**Crystals that contain magnesium: selection by minimum direct gap**

Target: minimum direct gap of 1.08 eV, tolerance 0.08 eV, among 13 crystals that contain magnesium. Minimum direct gap is computed per candidate, using PBEsol in SIESTA 5.4.2. These calculations start from structures relaxed with PBE. Available beforehand: mean atomic mass for every candidate.

```
candidate  structure  mean atomic mass (u)
K2MgSiO4       F-43m                 24.32
SrMg2N2        P-3m1                 32.85
MgZrN2          R-3m                 35.89
MgCdSn2O6         R3                 47.01
K2MgGeO4       F-43m                 29.89
K2MgPbO4       F-43m                 46.71
MgSiO3           R3c                 20.08
MgMnSe2        Fd-3m                 59.30
Mg2ZnO3         Immm                 27.00
Mg2SeS          P3m1                 39.91
K2MgSnO4       F-43m                 35.65
MgGeP2         I-42d                 39.72
MgSnBi2O6         Cm                 65.70
```

Among crystals that contain magnesium, earlier results link a higher mean atomic mass to a smaller minimum direct gap in most cases. The search uses this to pick the next candidate. MgZrN2 is run first and gives 2.03 eV. The result is above target, so K2MgPbO4, with a higher mean atomic mass of 46.71 u, is next. It gives 1.11 eV. The result is close enough to 1.08 eV, so this crystal is the one. Search finished.